Which of 11 crystals that contain yttrium has a shear modulus of 73 GPa, within 2 GPa? We calculate the shear modulus for one candidate at a time with optB88-vdW in CP2K. Earlier calculations provide the mean nearest-neighbour distance of every candidate. We collect them in the following table.

```
candidate,structure,mean nearest-neighbour distance (Å)
YZn,CsCl type,3.091
YCd,CsCl type,3.244
YIn,CsCl type,3.256
YS,rock salt,2.756
YAg,CsCl type,3.147
YGaN2,P-4m2,2.097
Y2Ge2Te5,P-3m1,3.026
YAl,CsCl type,3.123
YScAlN3,P3m1,2.228
YIn3,Cu3Au type,3.293
YH2,fluorite,2.238
```

To choose the next candidate, we rely on a trend seen in earlier results for crystals that contain yttrium: a larger mean nearest-neighbour distance mostly comes with a lower shear modulus.

1. YScAlN3 goes first, with a shear modulus of 108 GPa.
2. That is too high, so next comes a crystal with a larger mean nearest-neighbour distance: YS, whose mean nearest-neighbour distance is 2.756 Å. It gives 46 GPa.
3. The result is below the target, so we pick a crystal with a smaller mean nearest-neighbour distance. YH2, at 2.238 Å, gives 55 GPa.

After three runs, the search stops without finding the crystal. The rule behind the search places its mean nearest-neighbour distance between 2.228 Å and 2.238 Å, and no candidate left untried has a value there. The nearest we came was YH2, with 55 GPa.